# Search over share of Sc replaced by Pb for a chosen distance to the site's neighbours in Sc2O3 (R-3c)

The distance to the site's neighbours of Sc2O3 (R-3c) is to be brought to 2.1429 Å, within 0.0100 Å, by adjusting the share of Sc replaced by Pb. Each setting is calculated with PBE using the unnamed code. Calculations are available only at the following settings: 0, 3.57, 6.25 and 25 %.

At 6.25 %, the first run yields 2.3520 Å. The value is too high. As a single run gives no direction, a second is made at 0 %, giving 2.1427 Å.

The result agrees with the target of 2.1429 Å within the tolerance, so the search stops here. Interpolated between the runs, the setting for exactly 2.1429 Å is about 0.01 %.